Our aim is a transverse strain of −0.41 % for FeCoB (Amm2), within 0.10 %. The setting to vary is the strain along [100] under uniaxial stress, and each run is a PBE calculation in VASP. Runs can be done at -3, -1.5, +1.5 and +3 %, but not at any setting in between or beyond.

We start at −3 % and get 0.98 %.

The value we have is too high, and we know that a crystal that is stretched in one direction usually shrinks across it. That points us to −1.5 %. This run gives 0.50 %.

From a straight line through the two latest results, the target should be reached at about +1.3 %. Running at +1.5 %, the nearest option, gives −0.47 %.

That meets the target of −0.41 %. The search is complete after three runs.